This search looks for a crystal among 13 crystals of space group R3 that contain oxygen whose band gap comes to 3.095 eV, to within 0.100 eV. Each is calculated in turn with vdW-DF-C09 in SIESTA. Structures were relaxed beforehand with PBEsol.

Known mean atomic mass for each candidate:

| candidate | mean atomic mass (u) |
|---|---|
| MgZnSn2O6 | 42.3 |
| Mg2GeSnO6 | 33.6 |
| MnBiO3 | 62.4 |
| NaLiNb2O6 | 31.2 |
| ZnGeSn2O6 | 47.1 |
| Ti2FeRuO6 | 34.9 |
| ZnCuSn2O6 | 46.2 |
| AlFeBi2O6 | 59.7 |
| AlCoBi2O6 | 60.0 |
| MgTi2NiO6 | 27.5 |
| FeRuSb2O6 | 49.6 |
| FeRuBi2O6 | 67.1 |
| ZnCdSn2O6 | 51.1 |

For crystals of space group R3 that contain oxygen, a higher mean atomic mass has mostly gone with a smaller band gap in earlier results. That trend steers the selection.

Run 1, ZnCdSn2O6: 1.196 eV. Result too low. Next candidate NaLiNb2O6, mean atomic mass 31.2 u, lower than before. Result 3.051 eV. That matches the target of 3.095 eV, so this crystal is the answer. Search closed after two runs.